Which of 11 crystals of space group P3m1 has a Fermi velocity of 3.4 ×10⁵ m/s, within 0.1 ×10⁵ m/s? To answer this, TPSS calculations in VASP 6.6.1 were run for one candidate at a time.

Known values of the mean atomic mass for the candidates were as follows.

| candidate | mean atomic mass (u) |
|---|---|
| TaSiC2 | 58 |
| TiMoSi | 57 |
| TiMoC | 52 |
| Si3C | 24 |
| TiMoGe | 72 |
| NbMoN | 68 |
| WSiC2 | 59 |
| TiMoN | 53 |
| Sn3C | 92 |
| HfMoN | 96 |
| TaMoN | 97 |

Earlier data on crystals of space group P3m1 linked a higher mean atomic mass with a higher Fermi velocity in most cases. This relation, limited to crystals of space group P3m1, directed the search.

1. Candidate 1, Sn3C, gave a Fermi velocity of 5.4 ×10⁵ m/s.
2. Too high. A lower mean atomic mass was sought, and WSiC2, at 59 u, gave 4.5 ×10⁵ m/s.
3. Since the value exceeded the target, TiMoC was chosen for its lower mean atomic mass of 52 u. Its result was 2.1 ×10⁵ m/s.
4. A straight line through the last two results put the target at a mean atomic mass of about 56 u. Of the remaining candidates, TiMoSi came nearest (57 u) and gave 2.9 ×10⁵ m/s.
5. From the last two points, a straight line gave about 60 u for the mean atomic mass at the target. TaSiC2, with 58 u, was nearest among those left and gave 3.3 ×10⁵ m/s.

This was the crystal sought, and the search for 3.4 ×10⁵ m/s ended after five runs.